### Search over share of Si replaced by Sn for the target shear modulus of Si (diamond)

At which share of Si replaced by Sn does the shear modulus of Si (diamond) reach 18.90 GPa, within 2.00 GPa? We answer this with PBE calculations in VASP. We can run calculations only at 0, 12.5, 50, 75 and 100 %.

The first run, at 0 %, gives 62.69 GPa.

Because the first run already sits at an extreme setting and its value is too high, the search can only move in one direction. The next run takes 50 % and yields 37.34 GPa.

A straight line through the last two runs reaches the target at about 86 %. The nearest available setting is 75 %, which gives 26.08 GPa.

A straight line through the two latest results meets the target near 91 %, so the next run uses 100 % and returns 20.22 GPa.

That is within the tolerance, which ends the search after four runs.